The target was a uniaxial stress of -0.85 GPa for Mn3Fe9Co4 (Pmmm), within 0.20 GPa, reached by varying the strain along [001] under uniaxial stress. The calculations used MEAM in LAMMPS. Runs were possible only at -1.5, -0.75, +0.75 and +1.5 %.

A first calculation at +0.75 % returned 0.77 GPa. The value so far was too high. Since more stretching needs more tensile stress, the next run used -1.5 %, which gave -1.72 GPa.

A straight line through the two latest runs gave about -0.71 % for the target, so the next run was at -0.75 %, the closest available. It gave -0.85 GPa. That met the target of -0.85 GPa within the tolerance, which closed the search.